### Which of the crystals of space group Pm meets the effective electron mass target

The question is which of 11 crystals of space group Pm reaches an effective electron mass of 0.080 mₑ, within 0.010 mₑ. Candidates are calculated one after another using PBE in VASP.

Minimum direct gap of each candidate, from earlier calculations:

| candidate | minimum direct gap (eV) |
|---|---|
| Li2H2NCl | 2.97 |
| Al2In2SbAs2P | 0.32 |
| Hf3Ge3N8 | 1.25 |
| Ga4Te2SeS | 1.17 |
| ZrSiGe3SnN8 | 1.39 |
| GaAl3N4 | 3.39 |
| Al3InN4 | 2.00 |
| Y3AlGa3InN8 | 1.57 |
| Sc4AlGa3N8 | 2.68 |
| MgZnCd2O4 | 0.54 |
| AlGa5As5P | 0.55 |

Among crystals of space group Pm, a larger minimum direct gap has mostly gone with a larger effective electron mass in earlier results, so that guides which candidate to try.

The search begins with Ga4Te2SeS, whose effective electron mass is 0.324 mₑ. That is too high, so the next candidate should have a smaller minimum direct gap: Al2In2SbAs2P, with 0.32 eV, which gives 0.045 mₑ. Linear estimate from the last two results: a minimum direct gap of about 0.43 eV. Next is MgZnCd2O4 (0.54 eV), the closest left, with 0.145 mₑ. Nothing found after three runs. Going by the results and the search rule, the minimum direct gap sought lies between 0.32 eV and 0.54 eV. No remaining candidate sits in that interval. The nearest result was that of Al2In2SbAs2P, 0.045 mₑ.